The aim is to find the biaxial strain in the (001) plane at which the Fermi velocity of TiAu2 (I4/mmm) reaches 2.351 ×10⁵ m/s, within 0.010 ×10⁵ m/s. This is determined by a series of PBE calculations in FLEUR. Prior to these calculations, all structures were relaxed with PBEsol. Calculations are available only at the following settings: -0.8, 0, +0.8 and +1.6 %.

The first run, at 0 %, gives 2.245 ×10⁵ m/s. This is below the target, and a single run does not show in which direction to move. A second run is therefore made at +1.6 %, giving 2.086 ×10⁵ m/s.

A linear estimate from the two latest runs gives approximately -1.07 %. The nearest available setting is -0.8 %, where the result is 2.354 ×10⁵ m/s. This is within the tolerance around the target, and no further runs are needed. The search required three runs in total.

The table that follows lists each of the runs described above, ordered as they were performed.

```
strain (%)	mean Fermi velocity (×10⁵ m/s)
0	2.245
1.6	2.086
-0.8	2.354
```